Here the question is which crystal among 11 crystals that contain gallium reaches a band gap on the k-point mesh of 1.23 eV, within 0.09 eV. We calculate the band gap on the k-point mesh candidate by candidate with PBE+U in VASP 6.6.1. Gaps under 0.1 eV are given as zero. The following table shows the volume per atom for each candidate, as obtained in earlier calculations.

| candidate | structure | volume per atom (Å³) |
|---|---|---|
| MgGa3CoO7 | Cmme | 13.17 |
| GdGa7Cu3 | R-3c | 16.85 |
| K2GaFeF7 | Imma | 15.22 |
| Mn2GaBiO5 | P6_3/mmc | 14.19 |
| Eu2Zn3Ga2Cu12 | R-3m | 15.33 |
| GaFe2AsO6 | R3 | 10.99 |
| GaFeAg2F7 | Imma | 14.23 |
| Eu5Zn2Ga7 | Cmcm | 24.07 |
| Gd3Ga8Cu3 | Immm | 18.21 |
| GdAl3GaCo | Pmma | 17.22 |
| LiGa3Fe2O8 | Pmna | 10.49 |

We can guide the search with a trend seen in earlier results for crystals that contain gallium: where the volume per atom is larger, the band gap on the k-point mesh is mostly smaller.

We start with Eu5Zn2Ga7, whose band gap on the k-point mesh comes out as 0.00 eV. Because the value is below the target, we look for a smaller volume per atom and take GdAl3GaCo (17.22 Å³). Its result is 0.00 eV. Since we are below the target, the next candidate should have a smaller volume per atom. We choose MgGa3CoO7, whose volume per atom is 13.17 Å³, and get 1.29 eV. With this result the search is over, because this crystal is the one being sought.